For Ga3InSe3S (P3m1), the biaxial strain in the (0001) plane was sought at which the mean nearest-neighbour distance equalled 2.460 Å to within 0.002 Å. All runs used PET-MAD-S 1.6+D3(BJ) in UPET 0.3.1. The available runs covered -1.6, -0.8, 0, +0.8 and +1.6 %, and nothing in between or beyond.

Run one was done at +1.6 % and gave 2.491 Å. Because stretching a crystal usually moves its atoms apart, and because the value so far was too high, the search continued with +0.8 %. This run gave 2.483 Å.

A linear estimate from the last two results put the target at about -1.50 %. The run was made at -1.6 %, the closest setting, and gave 2.461 Å. This satisfied the target value, 2.460 Å, within the tolerance. The search was stopped after three runs.